## Search over biaxial strain in the (0001) plane for a chosen strain normal to the plane of B2PN (R3m)

At which biaxial strain in the (0001) plane does the strain normal to the plane of B2PN (R3m) come to -0.27 %, within 0.05 %? The search answers this with LDA calculations in VASP. Calculations are available only at -2, -1, +1 and +2 %.

The starting point is +2 %. There the value is -0.49 %. A result that is too low calls for a change of setting. The change is chosen because a crystal that is stretched in a plane usually gets thinner across it. +1 % is taken next. It yields -0.25 %. This value is close enough to the target. The search is complete. An exact value of -0.27 % corresponds to about +1.08 %, by interpolation between the runs.